### Locating a crystal of a given mean nearest-neighbour distance among crystals that contain zirconium

The target is a mean nearest-neighbour distance of 2.9695 Å, within 0.0300 Å, among 10 crystals that contain zirconium. We evaluate the candidates singly with PET-MAD-S 1.6 in UPET 0.3.1.

Each candidate comes with a known mean atomic mass, listed below.

| candidate | structure | mean atomic mass (u) |
|---|---|---|
| ZrTiGe2 | Pmmn | 71.1 |
| ZrTi2Sn2Pb2 | Fmmm | 119.8 |
| ZrZnH6 | R-3m | 20.3 |
| ZrPtSi2 | Pmn2_1 | 85.6 |
| ZrHf2TiO8 | Cmm2 | 52.0 |
| Zr4HfTi3Si8 | Pm | 57.0 |
| ZrV3Rh12 | Im-3m | 92.4 |
| Zr3Ti3C2N4 | Cm | 41.4 |
| ZrTiGe | Cmcm | 70.6 |
| ZrHfSe4 | P4/mmm | 97.6 |

Earlier work on crystals that contain zirconium shows the mean nearest-neighbour distance mostly rising together with the mean atomic mass, so candidates with a higher mean atomic mass are expected to have a larger mean nearest-neighbour distance. The first candidate is Zr3Ti3C2N4, and its mean nearest-neighbour distance comes out as 2.1859 Å. The result falls short of the target. We therefore pick ZrHfSe4, whose mean atomic mass is higher at 97.6 u, and obtain 2.8357 Å. From a linear estimate, the target lies at a mean atomic mass of about 109.2 u. Among the candidates left, ZrTi2Sn2Pb2 is closest with 119.8 u, giving 2.9496 Å. That matches the target of 2.9695 Å, and the search stops after three runs.